This search concerns Al2Ga2InN5 (R3m): which biaxial strain in the (11-20) plane brings its density to 5.372 g/cm³, within 0.009 g/cm³? Each run is a calculation with r2SCAN in VASP. Runs may be made at -2.4, -1.6, -0.8 and 0 %. No other settings are possible.

The initial run at 0 % gives a value of 5.317 g/cm³. The value obtained is too low. Physically, stretching a crystal usually lowers its density. The search accordingly proceeds to -0.8 %, with a result of 5.376 g/cm³. Since this is within the tolerance, the search is closed, having taken two runs in total.